Which of 13 crystals that contain fluorine has a density of 10.5 g/cm³, within 0.3 g/cm³? Candidates are calculated one at a time with PBE in VASP.

The mean atomic mass of each candidate is already known and is listed below.

| candidate | structure | mean atomic mass (u) |
|---|---|---|
| BeRuF6 | Fm-3m | 28 |
| K3HF4 | P1 | 24 |
| NaWF3 | cubic perovskite | 53 |
| Li2F3 | P-3m1 | 14 |
| KF | WC type | 29 |
| BaSnF4 | P4/nmm | 55 |
| SiF | Cmmm | 24 |
| Zn2PtF6 | Fm-3m | 49 |
| Ta2F | R-3m | 127 |
| LaF5 | P4/mmm | 39 |
| ScF | P4/nmm | 32 |
| Nd2Hf2F | P4/mmm | 133 |
| PtBF6 | R-3 | 40 |

For crystals that contain fluorine, earlier results indicate that the density is mostly higher when the mean atomic mass is higher. This rule guided the next choice.

1. Starting with LaF5, the calculated density is 3.5 g/cm³.
2. Because the result is too low, Ta2F is calculated next, as its mean atomic mass of 127 u is higher. It gives 12.9 g/cm³.
3. The result is too high, so a crystal with a lower mean atomic mass is chosen next: BaSnF4, with 55 u. It gives 4.9 g/cm³.

Based on the results and the rule used to guide the search, the crystal sought should have a mean atomic mass between 55 u and 127 u. None of the remaining candidates falls within these limits, so the search was stopped. The nearest value came from Ta2F (12.9 g/cm³).